Picking a crystal from the crystals that contain silicon by its mean nearest-neighbour distance

I want to find which of 10 crystals that contain silicon has a mean nearest-neighbour distance of 2.289 Å, within 0.030 Å. I calculate the mean nearest-neighbour distance for one candidate at a time with PBEsol in the unnamed code. Known beforehand for all candidates: the mean atomic mass, as follows.

| candidate | structure | mean atomic mass (u) |
|---|---|---|
| CoNi2Mo2Si4 | P3m1 | 53 |
| TaSiC2 | P-4m2 | 58 |
| Si9GeC4 | Cm | 27 |
| Ta3MoSi2 | Fmm2 | 116 |
| LiCoIrSi | R-3m | 72 |
| La2InSi | Amm2 | 105 |
| Si3Ge2C | P3m1 | 40 |
| Mo2SiGe | Cmmm | 73 |
| MoSiO5 | Amm2 | 29 |
| La4FeRu3Si4 | I-42m | 86 |

Previous results for crystals that contain silicon link a higher mean atomic mass with a larger mean nearest-neighbour distance in most cases, and I choose the next candidate with that in mind.

1. For Mo2SiGe, the first candidate, the result is 2.522 Å.
2. That is too high, so next is a crystal with a lower mean atomic mass: CoNi2Mo2Si4, at 53 u. It gives 2.327 Å.
3. Too high. I moved to MoSiO5, whose mean atomic mass is lower (29 u), and got 1.803 Å.
4. To bring the value up I chose Si3Ge2C, whose mean atomic mass of 40 u is higher. Its result is 2.145 Å.

The search turns up nothing further. What I have so far, together with the rule behind the search, places the wanted mean atomic mass between 40 u and 53 u. I have no untried candidate in that range. My closest result remains 2.327 Å, for CoNi2Mo2Si4.